To find a crystal with a volume per atom of 35.783 Å³, within 1.000 Å³, among 11 crystals of space group P6_3/mmc, the candidates are calculated successively with PET-MAD-S 1.6 in UPET.

Known values of the mean atomic mass for all candidates are collected in the table below.

```
candidate   mean atomic mass (u)
ZrMo2N3                    54.19
Sn                        118.71
Mn3Ir                      89.26
Ru2B3                      46.91
Hf2Ti2AlN3                 65.21
K2AgAs                     65.25
InTe                      121.21
ZnO                        40.69
ScTaP2                     71.96
WMoN2                      76.95
AlAgS2                     49.74
```

The choice is guided by a trend in earlier results for crystals of space group P6_3/mmc: those with a higher mean atomic mass mostly show a larger volume per atom.

Mn3Ir is calculated first and gives 11.488 Å³.

Being too low, this value points to a crystal with a higher mean atomic mass. InTe, with 121.21 u, is calculated next and gives 36.431 Å³.

This crystal thus satisfies the criterion, and the search ends here.